Which of 11 crystals that contain zirconium has a density of 4.0 g/cm³, to within 0.1 g/cm³? We calculate the density one candidate at a time with SevenNet-l3i5+D3(BJ) in SevenNet 0.13.0. We already know the mean atomic mass of all candidates. It is listed here.

| candidate | structure | mean atomic mass (u) |
|---|---|---|
| ZrHfPb2O6 | P4mm | 78 |
| CeZrS2O2 | R3m | 55 |
| Sr2ZrHfO6 | I4/m | 54 |
| ZrTiZn2O6 | R3 | 37 |
| Zr2SiGeO8 | I-4 | 34 |
| LiZr2AlO6 | Pmm2 | 31 |
| ScZr2TaO8 | I-4 | 45 |
| Li8ZrO6 | R-3 | 16 |
| ScZrTiTaO8 | I-4 | 41 |
| ZrHf2Se6 | R-3 | 102 |
| ZrHf3S8 | C2/m | 74 |

Among crystals that contain zirconium, a higher mean atomic mass has in earlier results mostly gone with a higher density, and we use this to pick the next candidate. Our first choice is ZrTiZn2O6, with a result of 5.5 g/cm³. Too high, so we pick a lower mean atomic mass. For LiZr2AlO6, with 31 u, we get 4.0 g/cm³. This crystal is the one we were looking for.